**Searching crystals that contain magnesium for a target formation energy**

Among 11 crystals that contain magnesium, one with a formation energy of −0.7641 eV/atom is sought. The tolerance is 0.0800 eV/atom. Candidates are calculated one after the other with SevenNet-l3i5+D3(BJ) in SevenNet.

Earlier calculations supply the mean nearest-neighbour distance. The table gives it for every candidate.

| candidate | mean nearest-neighbour distance (Å) |
|---|---|
| MgTiO3 (P4mm) | 1.88 |
| BaMgAsF (P4/nmm) | 2.67 |
| Mg2B2O5 (P-1) | 1.51 |
| Mg2PI (R3m) | 2.52 |
| MgSiO3 (R-3) | 1.82 |
| MgZnSe2 (P3m1) | 2.48 |
| MgZnGe2O6 (Pmc2_1) | 1.93 |
| Mg5CdTe6 (Cm) | 2.78 |
| MgHf2ZnO6 (Pmc2_1) | 2.03 |
| Mg7HgSe2S6 (Cm) | 2.46 |
| MgCd3O4 (Pm) | 2.09 |

Earlier results cover crystals that contain magnesium. In them, a higher formation energy usually accompanies a larger mean nearest-neighbour distance. That trend guides which candidate comes next. First candidate: Mg2B2O5. The calculation gives −2.6873 eV/atom. The result is too low. Next comes Mg7HgSe2S6, with a larger mean nearest-neighbour distance of 2.46 Å. Its value is −1.2686 eV/atom. This lies below the target. The search moves to a larger mean nearest-neighbour distance. The candidate is BaMgAsF (2.67 Å), and it gives −2.1023 eV/atom. Against the rule of thumb, BaMgAsF moved the value away from the target. The mean nearest-neighbour distance does not settle everything. The search carries on. Since the value is too low, the next candidate is Mg5CdTe6, with a larger mean nearest-neighbour distance of 2.78 Å. Its result is −0.7334 eV/atom. That is the crystal looked for. No further candidates are needed.